# Search among crystals that contain tungsten for a target formation energy

Target: a formation energy of -2.165 eV/atom (within 0.070 eV/atom) among 12 crystals that contain tungsten. Candidates are calculated one at a time with rVV10 using the unnamed plane-wave code. Earlier calculations provide the mean nearest-neighbour distance for all candidates, as shown here.

```
candidate  structure  mean nearest-neighbour distance (Å)
VW3Te4Se4       P3m1                               2.6321
V3WTe4S4        P3m1                               2.5770
W3Te4S2           P1                               2.5841
W3Te5S            Cm                               2.6223
ReWTe2S2        P3m1                               2.5482
WSnSe2S2          Cm                               2.5027
WO2              R3m                               2.0662
WGeSe2S2          Cm                               2.4274
WMoO6         P2_1/m                               1.7911
HfWTe3S         P3m1                               2.7467
WTeSe         P6_3mc                               2.6458
NbWTe4            Cm                               2.7793
```

Within crystals that contain tungsten, earlier data link a larger mean nearest-neighbour distance with a higher formation energy in most cases. This guides the choice, and the rule is not applied beyond crystals that contain tungsten.

HfWTe3S comes first and gives -0.374 eV/atom.

Too high: the search moves to a smaller mean nearest-neighbour distance, choosing WO2 (2.0662 Å). The result is -2.021 eV/atom.

The result exceeds the target. Next is WMoO6, whose mean nearest-neighbour distance is smaller at 1.7911 Å, and it gives -2.174 eV/atom.

This matches the target of -2.165 eV/atom within the tolerance, so the crystal is the one looked for.